At which biaxial strain in the (001) plane does the Fermi velocity of AgS (C2/c) come to 5.862 ×10⁵ m/s? The answer is found by calculations with PBEsol in VASP. A deviation of up to 0.008 ×10⁵ m/s is accepted. The available settings are limited to -2.4, -1.6, -0.8 and 0 %.

At −1.6 %, the first run gives 5.918 ×10⁵ m/s. The result lies above the target. The direction of change is not yet known. The next run, at 0 %, gives 6.026 ×10⁵ m/s.

A linear estimate from the last two runs puts the target near −2.43 %. The closest setting that can be used is −2.4 %. It gives 5.864 ×10⁵ m/s. This value lies within the tolerance. The search is complete after three runs.